# Finding the thickness of a film with (001) faces that gives TiN (rock salt) a chosen mean nearest-neighbour distance

At which thickness of a film with (001) faces does TiN (rock salt) reach a mean nearest-neighbour distance of 2.051 Å, within 0.001 Å? We determine this by LDA calculations with VASP 6.6.1. Each run must use one of the settings 6.3, 10.4, 14.6 and 18.8 Å. Other settings are not available.

We begin with 6.3 Å, which yields 2.028 Å.

The first run used a setting at one end of the available range, and its result came out too low. Only settings on one side are left to try, so the next run uses 10.4 Å. It gives 2.044 Å.

The last change helped but did not go far enough. Going on to 14.6 Å gives 2.049 Å.

Right direction, not far enough. A run at 18.8 Å gives 2.052 Å.

The target is reached within the tolerance after four runs, and the search is complete.

The following table summarises the runs in the sequence in which they were performed.

| thickness (Å) | mean nearest-neighbour distance (Å) |
|---|---|
| 6.3 | 2.028 |
| 10.4 | 2.044 |
| 14.6 | 2.049 |
| 18.8 | 2.052 |